## Selecting the biaxial strain in the (0001) plane for a given mean nearest-neighbour distance in GaAlAs2 (P3m1)

The question considered here is which biaxial strain in the (0001) plane brings the mean nearest-neighbour distance of GaAlAs2 (P3m1) to 2.4862 Å, to within 0.0010 Å. It is answered by calculations in VASP with LAK. Runs were possible at 0, +1.2, +2.4 and +3.6 % only, and the discussion below is confined to these settings.

A first run is made at +2.4 %, yielding 2.5039 Å. At +1.2 %, the calculation gives 2.5006 Å. This setting was selected because the preceding value was too high and because stretching a crystal usually moves its atoms apart. The value moved towards the target but did not reach it. A calculation further along, at 0 %, gives 2.4857 Å. This lies within the tolerance, and the search therefore ends after three runs. Interpolation between the calculated points indicates that exactly 2.4862 Å would correspond to a setting of about +0.04 %.